Our aim is to tune the pressure until the minimum direct gap of AlGaSe3 (C2/m) equals 0.39 eV within 0.01 eV, with every step computed using revPBE in GPAW. Before these calculations, the crystal structures had been relaxed with a different method, namely PBE. For this question we are restricted to runs at 0, 0.5, 1 and 2 GPa.

At 0.5 GPa, the initial run gives a value of 0.28 eV.

The result is too low, but a single run leaves the direction open. A second calculation at 2 GPa gives 0.39 eV.

This lies within the tolerance of the target, so the search ends here.